### Candidates among crystals of three elements with a prescribed band gap

Which of 10 crystals of three elements has a band gap of 1.91 eV, within 0.20 eV? Candidates were calculated one after another with revPBE+D3(BJ) in VASP 6.6.1. Each structure had been relaxed with PBEsol before the present calculations. The mean atomic mass of each candidate is already known and listed below.

| candidate | structure | mean atomic mass (u) |
|---|---|---|
| KHgSb | P6_3/mmc | 120.48 |
| In3Sb2P | Imm2 | 103.16 |
| Cs6Cl4O | R-3c | 86.84 |
| LiLaIn6 | P4/mmm | 104.35 |
| Al5Cu3Ag2 | C2/m | 54.13 |
| SiGeO4 | C2 | 27.45 |
| ZnCd2Te3 | Cc | 112.17 |
| Si3GeO8 | C2 | 23.74 |
| GaInO3 | C2/m | 46.51 |
| ZnCd2S3 | P3m1 | 64.40 |

In earlier results for crystals of three elements, those with a higher mean atomic mass were mostly found to have a smaller band gap, and the candidates were selected accordingly.

Starting with SiGeO4, we obtain a band gap of 4.25 eV.

With the value above the target, we turned to ZnCd2S3, whose mean atomic mass is higher at 64.40 u, giving 1.41 eV.

From the last two results, a straight line meets the target at a mean atomic mass of roughly 57.89 u. Among those left, Al5Cu3Ag2 is nearest with 54.13 u, and its result is 0.00 eV.

Moving away from the target, the result of Al5Cu3Ag2 shows that the mean atomic mass is not the only relevant factor. We continued with further candidates. Being too low, the value calls for a lower mean atomic mass. For GaInO3, with 46.51 u, the result is 1.80 eV.

Accordingly, this is the crystal being sought, found after four runs.